Which of the 10 crystals that contain calcium reaches a shear modulus of 62.51 GPa, within 3.00 GPa? The candidates are calculated in turn with r2SCAN+rVV10, using the unnamed plane-wave code.

The following table gives the volume per atom of the candidates, as obtained in earlier calculations.

```json
[
  {"candidate": "Ca2SnO4 (Pbam)", "volume per atom (Å³)": 12.9},
  {"candidate": "CaBe3O4 (I-42m)", "volume per atom (Å³)": 8.6},
  {"candidate": "Ca4Sb2O (I4/mmm)", "volume per atom (Å³)": 25.2},
  {"candidate": "Ca3SnO (Pm-3m)", "volume per atom (Å³)": 22.1},
  {"candidate": "Ca4Bi2O (I4/mmm)", "volume per atom (Å³)": 26.1},
  {"candidate": "CaPb3I8 (P-3m1)", "volume per atom (Å³)": 41.9},
  {"candidate": "CaHfAl2O6 (P4/mmm)", "volume per atom (Å³)": 9.6},
  {"candidate": "CaPd5 (P6/mmm)", "volume per atom (Å³)": 17.6},
  {"candidate": "Ca2ZrTiO6 (P4/mmm)", "volume per atom (Å³)": 12.6},
  {"candidate": "Ca2PbO4 (Pbam)", "volume per atom (Å³)": 13.7}
]
```

In earlier results for crystals that contain calcium, the volume per atom and the shear modulus mostly move in opposite directions: a larger volume per atom goes with a lower shear modulus. This is used to select the next candidate.

The first candidate is CaPd5, and its shear modulus comes out as 57.57 GPa.

Too low. We move to a smaller volume per atom and take Ca2PbO4, whose volume per atom is 13.7 Å³. The result is 60.48 GPa.

After two runs, Ca2PbO4 is found to have 60.48 GPa, which meets the target of 62.51 GPa.